The task was to find the strain along [0001] under uniaxial stress that brought the band gap of GaN (wurtzite) to 2.963 eV, within 0.006 eV. Each run was a GLLB-SC calculation done in GPAW. As a first step, done beforehand, the crystal structures had been relaxed with PBE. We could only run calculations at -2, -1, 0, +1 and +2 %, so we limited the search to these settings.

Our first run was at 0 %. It gave 2.900 eV. That was too low. To learn which way the value changed, we ran a second calculation at −1 %, which gave 2.963 eV. This was within the tolerance, so the search stopped here.